Reaching a target strain normal to the plane in Zr4AlInN2 (P-6m2) by adjusting the biaxial strain in the (0001) plane

The question is at which biaxial strain in the (0001) plane the strain normal to the plane of Zr4AlInN2 (P-6m2) reaches -0.799 %, within 0.200 %. Calculations with PBEsol in VASP are used to answer it. The accessible settings are limited to -2, -1, +1 and +2 %.

The search begins at -1 %, which yields 0.849 %. The value so far is too high. It is known that a crystal that is stretched in a plane usually gets thinner across it. The next run therefore uses +2 %, which gives -1.478 %. A linear estimate from the last two results points to about +1.1 %. The closest setting that can be used is +1 %. It yields -0.797 %. This meets the target of -0.799 % within the tolerance. Three runs were needed in total.